Take GaInO3 (R3c). We change its biaxial strain in the (11-20) plane until the in-plane stress is 4.839 GPa, within 0.600 GPa. The calculations are PW91, done in SIESTA. The catch is that runs exist for -3, -1.5, +1.5 and +3 % and for nothing in between.

We start at -3 %. The result is -8.457 GPa. Right now we are too low. From physics, more stretching needs more tensile stress. So the next run should use +1.5 %. That run gives 3.374 GPa. That step went the right way, but not far enough. So we go further, to +3 %. It gives 6.199 GPa. Look at +1.5 % and +3 %, which sit next to each other. The target 4.839 GPa falls between their results. But neither one is close enough. Of the two, +3 % comes closest, at 6.199 GPa. Drawing a line between them, we would hit the target near +2.3 %.